## Screening crystals that contain indium for a target band gap

The task is to find, among 12 crystals that contain indium, one whose band gap is 1.64 eV to within 0.07 eV. Each candidate is calculated separately with r2SCAN in VASP. All crystal structures had first been relaxed with PBEsol, and the calculations start from these.

We already know the mean atomic mass of each candidate. The values are these:

| candidate | mean atomic mass (u) |
|---|---|
| YIn4N5 (R-3m) | 62 |
| InSnBrO3 (Pmmm) | 60 |
| Hf4In2CN (P-3m1) | 121 |
| In4Mo (Immm) | 111 |
| Al5InP6 (P3m1) | 36 |
| In2AsF (P4/nmm) | 81 |
| YSc6InN8 (C2/m) | 37 |
| AlIn2Sb2As (P3m1) | 96 |
| GaInAs2 (Pm) | 84 |
| Al3InAs4 (Cc) | 62 |
| InSbTe3 (Cm) | 124 |
| Sr2NbInO6 (P4/mmm) | 48 |

Earlier results for crystals that contain indium show that those with a higher mean atomic mass mostly have a smaller band gap. This guides the choice.

Our first choice is In4Mo, and its band gap is 0.00 eV.

Since the value is too low, we choose Al5InP6, whose mean atomic mass is lower, at 36 u. Its result is 1.68 eV.

Its value matches the target of 1.64 eV within the tolerance, and the search stops after two runs.